**Biaxial strain in the (001) plane required for a target mean nearest-neighbour distance of Zn4TeS3 (Cm)**

Target: a mean nearest-neighbour distance of 2.348 Å for Zn4TeS3 (Cm), within 0.001 Å, set by biaxial strain in the (001) plane. Runs use r2SCAN in VASP. Runs can be performed at -3, -2, -1 and 0 % and at no other setting.

The first run, at 0 %, gives 2.376 Å. With the value too high and given that stretching a crystal usually moves its atoms apart, the next run uses -1 %. It gives 2.367 Å. A straight line through the last two runs reaches the target at about -3.1 %. The nearest available setting, -3 %, gives 2.348 Å. This meets the target within the tolerance, and no further runs are needed.

Below, the same runs appear in the order in which they were carried out.

```
strain (%)  mean nearest-neighbour distance (Å)
0                                         2.376
-1                                        2.367
-3                                        2.348
```